Which of these 11 crystals of space group P-4m2 has a maximum zone-centre phonon frequency without LO shift of 340.49 cm⁻¹, give or take 6.00 cm⁻¹? We go through them one by one, computing the maximum zone-centre phonon frequency without LO shift with r2SCAN in GPAW 26.7.0.

Each candidate's volume per atom is already known from earlier calculations, and the table below lists them:

| candidate | volume per atom (Å³) |
|---|---|
| CsKMgTe2 | 41.9 |
| CsKMgS2 | 30.5 |
| TaSiC2 | 12.4 |
| KInSe2 | 34.8 |
| ZnCdTe2 | 31.5 |
| ScAlAs2 | 25.6 |
| GaAlAs2 | 22.9 |
| InAlSb2 | 32.1 |
| YGaP2 | 25.7 |
| CsKMgSe2 | 34.3 |
| GaIn5As6 | 27.4 |

Among earlier results for crystals of space group P-4m2, those with a larger volume per atom mostly have a lower maximum zone-centre phonon frequency without LO shift, so that is what guides the choice here.

First up is GaIn5As6, which gives 252.31 cm⁻¹. We're below the target, so we pick ScAlAs2, whose volume per atom of 25.6 Å³ is smaller. That gives 340.65 cm⁻¹. This is the one we wanted, and the search ends after two runs.